This search covers 11 crystals that contain tantalum. The target is a volume per atom of 19.34 Å³, within 0.30 Å³. We run PBE in CP2K 2026.2 for one candidate at a time.

Each candidate has a known mean atomic mass. You find it in the following table.

```
candidate            mean atomic mass (u)
Li2Ta2PbO7 (I4/mmm)                 57.91
TaWMo2C4 (P-6m2)                    75.59
TaSiGe (F222)                       93.89
TaNb2VC2 (Cm)                       73.62
Ta3Sn (P6_3/mmc)                   165.39
ScTaGa2As2 (F222)                   85.87
TaHg3 (Cu3Au type)                 195.68
Ta2Si3Ge3C2 (R3m)                   68.81
TaNbC2 (Pmma)                       74.47
TaCr2MoCN3 (P3m1)                   54.37
TaCu (P4/mmm)                      122.25
```

This rule holds for crystals that contain tantalum in earlier results: if the mean atomic mass is higher, the volume per atom is mostly larger too. It guides the search.

For Ta2Si3Ge3C2, the first candidate, the volume per atom is 16.13 Å³. Too low. We move to a higher mean atomic mass and choose TaSiGe, whose mean atomic mass is 93.89 u. The result is 15.73 Å³. TaSiGe gives a result further from the target. This contradicts the rule of thumb. Other things besides the mean atomic mass matter. We keep searching. To bring the result up, a crystal with a higher mean atomic mass is needed, and TaCu, with a mean atomic mass of 122.25 u, gives 15.11 Å³. The result for TaCu moved away from the target. This goes against the rule of thumb. So the mean atomic mass is not all that counts. We continue the search. We are below the target and move to a higher mean atomic mass: Ta3Sn, at 165.39 u, yields 19.22 Å³. This matches the target of 19.34 Å³. The search ends here.